The question here is which of 10 crystals of space group R32 has a maximum zone-centre phonon frequency without LO shift of 363.0 cm⁻¹, to within 20.0 cm⁻¹. I calculated the maximum zone-centre phonon frequency without LO shift of the candidates one after another with PBEsol, using the unnamed plane-wave code. The mean nearest-neighbour distance of every candidate is known from earlier calculations and is given in the following table.

\begin{tabular}{lr}
\hline
candidate & mean nearest-neighbour distance (Å) \\
\hline
SrSc2HfO6 & 2.0362 \\
Cu5Sn & 2.5916 \\
Ti3Nb3Bi2 & 2.7085 \\
Ag5Sn & 2.9036 \\
TaW2N3 & 2.1904 \\
Au5Sn & 2.8960 \\
Ti3Ta3Al2 & 2.6180 \\
Al2W3Mo3 & 2.5392 \\
Ta2NbN3 & 2.2102 \\
CuSnO3 & 2.0293 \\
\hline
\end{tabular}

The choice of candidates was guided by earlier results for crystals of space group R32, in which a larger mean nearest-neighbour distance was mostly accompanied by a lower maximum zone-centre phonon frequency without LO shift.

The first candidate was Ti3Nb3Bi2, for which I obtained a maximum zone-centre phonon frequency without LO shift of 240.1 cm⁻¹.

The value falls short of the target. I therefore chose a candidate with a smaller mean nearest-neighbour distance, namely Al2W3Mo3 (2.5392 Å), and obtained 353.7 cm⁻¹.

The crystal thus meets the criterion, and the search was complete after two runs.